**Finding the share of Si replaced by Hf that gives Si3SnO8 (Immm) a chosen formation energy**

For Si3SnO8 (Immm), we search for the share of Si replaced by Hf that brings the formation energy to -2.519 eV/atom, accepting any result within 0.040 eV/atom. All runs use r2SCAN in the unnamed plane-wave code. Runs are available at 0, 33.3, 66.7 and 100 % and at no other settings.

Starting at 100 %, we get a result of -3.273 eV/atom. With the starting setting at the edge of what is available and its result below the target, the search can only proceed in one direction. It moves to 33.3 %, where the calculation returns -2.682 eV/atom. The linear estimate from the last two runs is about 15 %. The nearest setting we can use is 0 %, and it gives -2.498 eV/atom. This is within the tolerance, so the search is complete.